We ask at which biaxial strain in the (100) plane the density of Ti3NbO8 (Pmm2) reaches 2.868 g/cm³, within 0.008 g/cm³. We answer this with PBEsol calculations in Quantum ESPRESSO. Calculations are available only at 0, +1.5, +3 and +4.5 %.

We begin with 0 %, which gives 2.917 g/cm³.
The result to date is too high. The next step follows from the fact that stretching a crystal usually lowers its density. Setting +3 % gives 2.812 g/cm³.
A straight line through the last two runs reaches the target near +1.4 %. The nearest available setting is +1.5 %. It gives 2.863 g/cm³.
This is within the tolerance, so no further run is needed.